## SiGeN2O (P2_1): the volume per atom as a function of the biaxial strain in the (100) plane

For SiGeN2O (P2_1), the volume per atom is to be brought to 13.614 Å³, within 0.020 Å³, by varying the biaxial strain in the (100) plane. Calculations with PBE in the unnamed plane-wave code supply the values. Runs can be performed at 0, +0.75, +1.5 and +2.25 % and at no other settings.

The search begins at 0 %, which gives 13.200 Å³. So far the result is too low. It is known that stretching a crystal usually gives it more volume. The search therefore moves to +0.75 %, which gives 13.343 Å³. The last two runs, joined by a straight line, meet the target near +2.17 %. Of the available settings, +2.25 % is closest. It gives 13.622 Å³. This is within the tolerance, and the search ends.